### Finding a crystal of the desired band gap among crystals that contain magnesium

In this section, 13 crystals that contain magnesium were searched for one with a band gap of 2.89 eV to within 0.10 eV. The runs were made one after another with LDA in SIESTA 5.4.2. Relaxation of the crystal structures had been carried out earlier, with PBEsol.

The values of the mean atomic mass, known in advance for each candidate, are collected below.

```json
[
  {"candidate": "MgZn (P6_3/mmc)", "mean atomic mass (u)": 45},
  {"candidate": "MgSc3 (Imm2)", "mean atomic mass (u)": 40},
  {"candidate": "Mg2CdCu3P4 (P-42m)", "mean atomic mass (u)": 48},
  {"candidate": "MgZn2Cd2Te5 (Imm2)", "mean atomic mass (u)": 102},
  {"candidate": "Mg2TeS (P3m1)", "mean atomic mass (u)": 52},
  {"candidate": "Mg2ZnO3 (P-3m1)", "mean atomic mass (u)": 27},
  {"candidate": "MgZrGaRu (F-43m)", "mean atomic mass (u)": 72},
  {"candidate": "CaMgS2 (Fd-3m)", "mean atomic mass (u)": 32},
  {"candidate": "MgZnGe2O6 (C2/c)", "mean atomic mass (u)": 33},
  {"candidate": "MgHgSe2 (Pm)", "mean atomic mass (u)": 96},
  {"candidate": "Mg2TiGeO6 (R3)", "mean atomic mass (u)": 27},
  {"candidate": "Mg4CoNiIr10B4 (P4/m)", "mean atomic mass (u)": 109},
  {"candidate": "MgGeN2 (Pna2_1)", "mean atomic mass (u)": 31}
]
```

For crystals that contain magnesium, earlier work had found that the band gap tended to be smaller when the mean atomic mass was higher. This served as a guide in choosing candidates.

1. Starting with MgZnGe2O6, the calculation gave 2.35 eV.
2. The result fell short of the target, and a candidate with a lower mean atomic mass was chosen, Mg2ZnO3 at 27 u. This gave 3.17 eV.
3. This was too high, so a crystal with a higher mean atomic mass was taken next: CaMgS2, whose mean atomic mass was 32 u. It gave 2.49 eV.
4. The value lay below the target. The next candidate therefore had a lower mean atomic mass: MgGeN2, with 31 u, which gave 2.82 eV.

It was thus the crystal that had been looked for, with a result matching the target of 2.89 eV.